Among 10 sheets that contain cobalt, a crystal is sought whose ionisation energy is 5.952 eV ± 0.050 eV. Candidates are calculated one by one with rev-vdW-DF2 in VASP 6.6.1. Values of mean nearest-neighbour distance for the candidates, from earlier calculations:

| candidate | form | mean nearest-neighbour distance (Å) |
|---|---|---|
| CoSbS3 | single layer | 2.3217 |
| FeCoP2S6 | single layer | 2.1106 |
| CoNiBr4 | single layer | 2.5361 |
| CdCoCl4 | 2 layers | 2.4789 |
| CrCoS2Br2 | single layer | 2.3458 |
| CoPS3 | 2 layers | 2.1640 |
| CoCl2 | single layer | 2.4150 |
| CoIrCl6 | 2 layers | 2.2689 |
| CoBr2 | parallel, Br over Co | 2.5669 |
| CoAs2PCl2 | 2 layers | 2.2309 |

For sheets that contain cobalt, earlier results indicate that the ionisation energy is mostly higher where the mean nearest-neighbour distance is larger. The search uses this as a guide.

The first run, on FeCoP2S6, yields 5.290 eV. Since the value lies below the target, CoSbS3 is chosen for its larger mean nearest-neighbour distance of 2.3217 Å. It yields 5.389 eV. The result falls short of the target. The next candidate has a larger mean nearest-neighbour distance: CdCoCl4 (2.4789 Å), giving 6.641 eV. A linear estimate gives about 2.3924 Å for the mean nearest-neighbour distance required. Among the candidates not yet calculated, CoCl2 is closest at 2.4150 Å. Its result is 6.384 eV. From a straight line through the two latest results, the mean nearest-neighbour distance sought is about 2.3076 Å, so CrCoS2Br2, whose mean nearest-neighbour distance of 2.3458 Å is nearest among those remaining, is calculated next. It gives 5.926 eV. This is the crystal sought. The search is complete after five runs.